### The pressure at which Sr3HfTi2O9 (P4/mmm) has the wanted volume per atom

The question is which pressure gives Sr3HfTi2O9 (P4/mmm) a volume per atom of 12.260 Å³, to within 0.050 Å³. I answered it with SevenNet-0 calculations in SevenNet 0.13.0. Runs are only available at 0, 4, 8, 12 and 16 GPa.

First run at 0 GPa, result 12.958 Å³. Since pressure lowers the volume per atom and the value so far is too high, 4 GPa is the next setting to try. It gives 12.661 Å³. The last two runs, joined by a straight line, put the target near 9.4 GPa. The closest available, 8 GPa, gives 12.398 Å³. Right direction, but not far enough, so next is 12 GPa: 12.163 Å³. So the search ends without a match. Between neighbouring settings 8 GPa and 12 GPa the result passes 12.260 Å³, but neither is close enough. Best is 12 GPa, giving 12.163 Å³. Interpolating linearly, 12.260 Å³ would be reached at about 10.3 GPa.

For reference, here are all the runs in the order they were made.

```json
[
  {"pressure (GPa)": 0, "volume per atom (Å³)": 12.958},
  {"pressure (GPa)": 4, "volume per atom (Å³)": 12.661},
  {"pressure (GPa)": 8, "volume per atom (Å³)": 12.398},
  {"pressure (GPa)": 12, "volume per atom (Å³)": 12.163}
]
```